We want a crystal among 10 crystals of the NiAs type whose maximum atomic spin moment is 5.97 μB to within 0.20 μB. Each candidate is calculated separately with PBEsol in the unnamed plane-wave code. The mean nearest-neighbour distance of every candidate is known from earlier calculations and listed below.

```
candidate	mean nearest-neighbour distance (Å)
NdSm	3.56
CrS	2.37
VSe	2.55
CrTe	2.76
CrSb	2.69
SmY	3.57
CrAs	2.48
SmGd	3.58
MnAs	2.46
MnSb	2.68
```

Among crystals of the NiAs type, a larger mean nearest-neighbour distance has mostly gone with a larger maximum atomic spin moment in earlier results, and the search uses this.

1. The first candidate is VSe, with a maximum atomic spin moment of 1.70 μB.
2. This is too low, so the next candidate has a larger mean nearest-neighbour distance: SmY, at 3.57 Å. It gives 5.99 μB.

This is the crystal the search was looking for. It took two runs.